# Finding a target transverse speed of sound in crystals of space group Pm

Goal: among 11 crystals of space group Pm, find one whose transverse speed of sound is 1.48 km/s within 0.07 km/s. Calculations use PET-OMat-S in UPET 0.3.1, one crystal at a time.

Earlier calculations give the mean nearest-neighbour distance of each candidate. They are listed below.

```
candidate      mean nearest-neighbour distance (Å)
Al2GaInSb2As2                               2.5839
Co4CuIrWMo                                  2.5297
Co6NiPd                                     2.4784
CoRu3Si3Ge                                  2.4009
CdHg5Te6                                    2.8827
Pd3PtIr2Ge3                                 2.5051
Nb2Mo2Se5S                                  2.5429
HfTi7Si8                                    2.4965
VCoPt2Si4                                   2.4047
ZrCu2PbTe4                                  2.6876
VPt7Si5Ge3                                  2.4703
```

Earlier results for crystals of space group Pm show that a larger mean nearest-neighbour distance mostly goes with a lower transverse speed of sound. This guides the choice. The search begins with VCoPt2Si4. The result is 2.69 km/s. Since the result is too high, the next candidate has a larger mean nearest-neighbour distance: Al2GaInSb2As2, at 2.5839 Å, giving 2.50 km/s. The value is above the target. We move to a larger mean nearest-neighbour distance and try ZrCu2PbTe4 (2.6876 Å), which gives 1.70 km/s. Above target. CdHg5Te6 has a larger mean nearest-neighbour distance, 2.8827 Å, and gives 1.50 km/s. This crystal is the one we were looking for.